### A search among crystals of space group I-42d for a target elastic constant C44

Which of 12 crystals of space group I-42d has an elastic constant C44 of 28.99 GPa, within a tolerance of 3.00 GPa? To answer this, the elastic constant C44 of individual candidates is calculated in turn with PBE in VASP 6.6.1. Earlier calculations provide the volume per atom for every candidate. These values are collected below.

| candidate | volume per atom (Å³) |
|---|---|
| MgZnO2 | 12.27 |
| BeSiAs2 | 19.36 |
| ZnCdSe2 | 26.50 |
| SiSnC2 | 13.10 |
| ZnCdTe2 | 32.68 |
| LiInTe2 | 34.07 |
| CdZnS2 | 22.93 |
| MgCl2 | 33.06 |
| LiInSe2 | 27.06 |
| CoCl2 | 27.82 |
| MgHfAs2 | 27.95 |
| GeSe2 | 29.59 |

Earlier results for crystals of space group I-42d show that those with a larger volume per atom mostly have a lower elastic constant C44. This tendency guides the choice of candidates here.

For SiSnC2, the first crystal considered, the elastic constant C44 comes out as 166.78 GPa.

Since the result exceeds the target, the next candidate is chosen with a larger volume per atom. This is LiInTe2, with a volume per atom of 34.07 Å³, and its calculation yields 15.17 GPa.

Drawing a straight line through the two most recent results, the target corresponds to a volume per atom of roughly 32.16 Å³. Among the candidates left, ZnCdTe2, with 32.68 Å³, lies closest, and its calculation gives 23.44 GPa.

Since the result falls short of the target, the next candidate is chosen with a smaller volume per atom. This is GeSe2, with a volume per atom of 29.59 Å³, and its calculation yields 15.60 GPa.

With GeSe2, the result diverged from the target in spite of the rule of thumb, which suggests that more than the volume per atom is involved. To raise the result, a candidate with a smaller volume per atom is selected, namely CoCl2 (27.82 Å³). It yields 7.35 GPa.

The result for CoCl2 moved away from the target, contrary to the rule of thumb, which shows that the volume per atom is not the only factor. To raise the result, a candidate with a smaller volume per atom is selected, namely ZnCdSe2 (26.50 Å³). It yields 28.17 GPa.

This crystal is therefore the one that was sought, and the search ends after six runs.